**Matching a set Young's modulus: survey of crystals that contain selenium**

The task is to find which of 12 crystals that contain selenium has a Young's modulus of 79 GPa, to within 1 GPa. The Young's modulus is calculated for one candidate at a time with Stillinger-Weber in LAMMPS 22 Jul 2025. For each candidate, the mean nearest-neighbour distance from previous calculations is tabulated below.

| candidate | structure | mean nearest-neighbour distance (Å) |
|---|---|---|
| Cd5Hg3SeS7 | P3m1 | 2.53 |
| Zn3HgTeSe3 | Cm | 2.51 |
| Zn3Hg2Te4Se | Imm2 | 2.64 |
| Hg6Te4SeS | C222 | 2.68 |
| Zn4SeS3 | P3m1 | 2.36 |
| Zn3Cd3Te5Se | Cm | 2.63 |
| Cd3Hg2SeS4 | I-4m2 | 2.54 |
| Zn2Cd2TeSe2S | P2 | 2.49 |
| Zn3Hg2Se5 | Imm2 | 2.49 |
| Zn5CdTe3Se3 | Cm | 2.52 |
| Zn4Te2SeS | P1 | 2.47 |
| Cd4TeSeS2 | Pm | 2.57 |

Past results for crystals that contain selenium suggest that a larger mean nearest-neighbour distance mostly means a lower Young's modulus, and this is used to guide the search.

We began with Zn3Cd3Te5Se, which gives 61 GPa.

The value falls short of the target. We therefore moved to Zn5CdTe3Se3, whose mean nearest-neighbour distance is smaller at 2.52 Å, and obtained 76 GPa.

This is below the target, so a crystal with a smaller mean nearest-neighbour distance was chosen next: Zn3HgTeSe3, whose mean nearest-neighbour distance is 2.51 Å. It gives 72 GPa.

Zn3HgTeSe3 departs from the rule of thumb, its result lying further from the target, so the mean nearest-neighbour distance alone is an imperfect guide. Next comes Zn4Te2SeS, chosen for its smaller mean nearest-neighbour distance of 2.47 Å because the last result was too low, and it yields 87 GPa.

Being too high, this points towards a larger mean nearest-neighbour distance. The candidate Zn2Cd2TeSe2S, with a mean nearest-neighbour distance of 2.49 Å, gives 80 GPa.

This crystal meets the requirement, and no further candidates need checking.